**Search for the biaxial strain in its plane at which MoTeS (single layer) reaches a target band gap**

The biaxial strain in its plane at which the band gap of MoTeS (single layer) equals 0.79 eV within 0.05 eV is sought. Calculations are carried out with PBEsol in GPAW 26.7.0. Runs are possible at the following settings only: -1.5, 0, +1.5 and +3 %.

The initial setting is −1.5 %, for which the calculation gives 1.25 eV.

With the first run made at a limit of the range and its value too high, settings on only one side are left for consideration. +1.5 % is selected next. The result is 0.91 eV.

A straight line through the last two runs reaches the target at about +2.6 %. The nearest available setting, +3 %, is used next and gives 0.65 eV.

The target of 0.79 eV is bracketed by the results for +1.5 % and +3 %, two adjacent settings, and no further setting can be tried. Since neither result is within the tolerance, the search is ended without a match. The closest result, 0.91 eV, belongs to +1.5 %. Interpolating linearly gives about +2.2 % for the target.

All runs described above are listed in the table below in the order in which they were carried out.

| strain (%) | band gap (eV) |
|---|---|
| −1.5 | 1.25 |
| 1.5 | 0.91 |
| 3 | 0.65 |